For ScInO3 (R3c), which biaxial strain in the (0001) plane brings the mean nearest-neighbour distance to 2.0432 Å, within 0.0020 Å? We calculate it with PET-OMAD-S, using UPET 0.3.1. The settings we can actually compute are -4.5, -3, -1.5 and 0 %, and no others.

The first calculation is at 0 %, and it gives 2.0719 Å. The value so far is too high. Since stretching a crystal usually moves its atoms apart, the next setting to try is -1.5 %, and it gives 2.0577 Å.

Drawing a line through the last two points puts the target near -3.0 %. We take -3 %, the closest option, and get 2.0434 Å. This is close enough to 2.0432 Å, within the tolerance. The search ends after three runs.